Crystals of space group P-6m2 screened by density of states near the Fermi level

We look for a density of states near the Fermi level of 0.45 states/eV per atom, within 0.03 states/eV per atom, among 13 crystals of space group P-6m2. The density of states near the Fermi level is calculated with rSCAN in VASP, one candidate at a time. Before these calculations, the structures had been relaxed with r2SCAN. We do not need to calculate the mean atomic mass. It is known for all candidates:

```
candidate  mean atomic mass (u)
InNi2Ag3                   92.6
Be3InSb2P                  59.5
NiCu2Sn                    76.1
NbMoN2                     54.2
TaNbC2                     74.5
Be3InAs2P                  46.1
TaNbGe2                   104.8
ZrTiN2                     41.8
Cu2PdSn                    88.1
In2CuGeO6                  46.2
Cu2AgSn                    88.4
TaNbB2                     73.9
TaNbSi2                    82.5
```

Among crystals of space group P-6m2, a higher mean atomic mass mostly goes with a higher density of states near the Fermi level, according to earlier results. That helps us pick the next candidate.

The first candidate is Be3InAs2P. Its density of states near the Fermi level comes out as 0.29 states/eV per atom. The result is too low. We move to a higher mean atomic mass and take Be3InSb2P (59.5 u). It gives 0.23 states/eV per atom. The rule of thumb fails for Be3InSb2P. Its result is further from the target. Other things matter besides the mean atomic mass. We go on. We are below the target. So we look for a higher mean atomic mass. NiCu2Sn, at 76.1 u, gives 0.58 states/eV per atom. A straight line through the last two results puts the target at a mean atomic mass of about 69.9 u. Of the crystals left, TaNbB2 comes nearest, at 73.9 u. It gives 0.13 states/eV per atom. Too low. The next candidate should have a higher mean atomic mass. We choose TaNbC2, whose mean atomic mass is 74.5 u, and get 0.42 states/eV per atom. The search is over after five runs: this crystal is the one we were looking for.